The aim here is to find the biaxial strain in the (001) plane at which the minimum direct gap of AlBN2 (P-4m2) reaches 3.020 eV, within 0.006 eV. This is done with calculations using LDA in SIESTA. Before these calculations, the crystal structures were relaxed with PBEsol, which is another method. No settings other than -1.5, -1, -0.5 and 0 % can be used in the calculations.

At -1.5 %, the first calculation gives 3.103 eV. Since the first result was too high and it came from the setting at the very end of the range, the search had to move in the only direction left. This led to -1 %, which gave 3.061 eV.

The last two results suggest, using a straight line, that the target lies at about -0.51 %. The run at -0.5 %, the nearest available setting, gives 3.020 eV. Since this lies within the tolerance, no further runs are needed.